Which of 12 crystals that contain bismuth has an elastic constant C33 of 206.03 GPa, within 9.00 GPa? The elastic constant C33 is calculated for one candidate at a time with MACE-MPA-0 in MACE.

The following table gives, for each candidate, the mean nearest-neighbour distance as found in earlier calculations.

```
candidate            mean nearest-neighbour distance (Å)
Ni3AgBi (P-6m2)                                    2.519
KFe2BiAs (I4mm)                                    2.624
Mg4PbBi2P2 (P4/mmm)                                2.721
KLiNbBiO6 (R3)                                     2.089
LiSn2BiO6 (P4/mmm)                                 2.185
Sc2BiIO4 (P4/mmm)                                  2.215
BaAuBi (P6_3/mmc)                                  3.145
Ba3Bi2O6 (I4/mmm)                                  2.350
Zr5Bi3Sb (P6_3/mcm)                                2.965
LaAl2BiO6 (P-3m1)                                  1.975
Sc2AlBiO6 (R-3)                                    2.021
LiTiSnBiO6 (R3)                                    2.048
```

Earlier results for crystals that contain bismuth show that those with a larger mean nearest-neighbour distance mostly have a lower elastic constant C33. This guides the choice of candidate.

For Mg4PbBi2P2, the first candidate, the elastic constant C33 comes out at 53.40 GPa. The value lies below the target, so LaAl2BiO6, whose mean nearest-neighbour distance of 1.975 Å is smaller, is calculated next, giving 279.60 GPa. From the last two results, a linear estimate suggests a mean nearest-neighbour distance of about 2.218 Å. The remaining candidate nearest to this is Sc2BiIO4 (2.215 Å), giving 150.28 GPa. A linear estimate from the last two results places the target near a mean nearest-neighbour distance of 2.112 Å. The closest remaining candidate is KLiNbBiO6, at 2.089 Å, which yields 140.41 GPa. With KLiNbBiO6, the search moves away from the target despite the rule of thumb, indicating that more than the mean nearest-neighbour distance matters. With the result below the target, Sc2AlBiO6 follows, having a mean nearest-neighbour distance of 2.021 Å, which is smaller. Its result is 209.80 GPa. The result falls within the tolerance of the target, so this is the crystal being sought.